Finding the biaxial strain in the (100) plane at which ZnCdHg2S4 (Amm2) reaches a given density

The task is to determine at which biaxial strain in the (100) plane the density of ZnCdHg2S4 (Amm2) comes to 6.088 g/cm³ within 0.020 g/cm³. Each run is a Stillinger-Weber calculation in LAMMPS 22 Jul 2025. Runs are available only at 0, +1.5, +3 and +4.5 %, and no intermediate settings may be used.

At 0 %, the starting point, the result is 6.205 g/cm³.

So far the value is too high. Since stretching a crystal usually lowers its density, the next setting should lie on the side that corrects this, and we therefore try +1.5 %, which gives 6.092 g/cm³.

That is close enough to 6.088 g/cm³ to meet the tolerance, and the search is therefore finished.